### A search of crystals that contain lanthanum for a specified band gap

The task was to identify which of 11 crystals that contain lanthanum has a band gap of 3.9 eV within 0.2 eV. The band gap was computed successively for individual candidates with r2SCAN+rVV10 in VASP. Structural relaxation had been carried out beforehand using r2SCAN.

The candidates and their previously known mean atomic mass are as follows.

| candidate | structure | mean atomic mass (u) |
|---|---|---|
| LaCuTeO | P4/nmm | 86.51 |
| La2LuAl3O9 | Cmmm | 45.18 |
| La2YAl3O9 | Cmmm | 39.44 |
| LaZrNO2 | Pmma | 55.23 |
| LaPd2Ge2 | I4/mmm | 99.40 |
| La10Sn6ICl | P-31m | 125.76 |
| LaB2ClO4 | P-1 | 32.50 |
| LaIr3 | R-3m | 178.89 |
| KLaZr2O6 | P4/mmm | 45.64 |
| La2AlBiO6 | C2/m | 60.98 |
| LaY | R3m | 113.91 |

Earlier results for crystals that contain lanthanum show that those with a higher mean atomic mass mostly have a smaller band gap. This trend was used to guide the choice among the candidates.

For LaIr3, the first candidate, the calculation yields 0.0 eV. Since the result is too low, LaCuTeO, whose mean atomic mass is lower at 86.51 u, was calculated next, giving 1.5 eV. The value lies below the target. The next candidate, LaB2ClO4, has a lower mean atomic mass of 32.50 u and gives 5.1 eV. Linear estimation from the two most recent results points to a mean atomic mass of about 50.50 u. Among the remaining crystals, LaZrNO2, with 55.23 u, is closest and gave 1.7 eV. Fitting a straight line to the last two points, the target corresponds to a mean atomic mass near 40.52 u. La2YAl3O9, at 39.44 u, is the nearest candidate left and yields 3.8 eV. Thus La2YAl3O9, with a result of 3.8 eV, fulfils the target of 3.9 eV.